Which of the 14 crystals that contain arsenic has a longitudinal speed of sound of 4.69 km/s, within 0.10 km/s, is found by calculating candidates in turn with PET-MAD-S 1.6 in UPET.

The mean atomic mass is already known for each candidate and is listed below.

| candidate | structure | mean atomic mass (u) |
|---|---|---|
| MoSiAs | P4/nmm | 66.32 |
| GaAlAs2 | P3m1 | 61.64 |
| Al2BAs2P | I-4m2 | 40.93 |
| AlIn4As3N2 | C2 | 73.90 |
| Ca2Mg4AsN3 | Cm | 29.43 |
| Ga3In4As7 | C2 | 85.21 |
| CdSn2As2 | R-3m | 99.93 |
| Al4As3P | Pmm2 | 45.46 |
| AlGa5As3P3 | Cm | 57.77 |
| AlGa7Sb4As4 | Pm | 81.36 |
| Ga2InSbAsP | Pmm2 | 80.32 |
| GaAs | wurtzite | 72.32 |
| Zr2As3S12N | Pm | 44.77 |
| In6AsP5 | P3m1 | 76.56 |

The choice is guided by earlier results for crystals that contain arsenic: in these, a higher mean atomic mass mostly comes with a lower longitudinal speed of sound.

MoSiAs is calculated first and gives 6.42 km/s.

Since the value exceeds the target, we move to a higher mean atomic mass and take CdSn2As2, whose mean atomic mass is 99.93 u. The result is 3.23 km/s.

A line through the last two points meets the target at a mean atomic mass of about 84.55 u. Ga3In4As7, with 85.21 u, lies closest and yields 4.27 km/s.

From the last two results, a straight line places the target near a mean atomic mass of 79.27 u. Nearest among those left: Ga2InSbAsP (80.32 u). Result: 4.40 km/s.

A straight line through the last two results puts the target at a mean atomic mass of about 69.41 u. Of the remaining candidates, GaAs comes nearest (72.32 u). It gives 4.72 km/s.

This crystal meets the target 4.69 km/s within the tolerance, so it is the one sought. The search ends after five runs.